# Maximum zone-centre phonon frequency without LO shift of ScAlO3 (R3c) as a function of pressure

This search finds the pressure that brings the maximum zone-centre phonon frequency without LO shift of ScAlO3 (R3c) to 837 cm⁻¹, with a tolerance of 1 cm⁻¹. All runs were done with rigid-ion Morse in LAMMPS. Only the settings 0, 2, 4 and 6 GPa can be used here, so any value in between has to be judged from these runs.

At 0 GPa, the result is 826 cm⁻¹. We began at the edge of the range of settings, and the value fell short. The search can only continue on the remaining side, and the next candidate is 4 GPa, giving 846 cm⁻¹.

From a linear estimate through the last two points, the target should be reached at roughly 2.2 GPa. Running at the nearest setting, 2 GPa, gives 836 cm⁻¹. This falls inside the tolerance, so no further runs are needed. In total the search took three runs.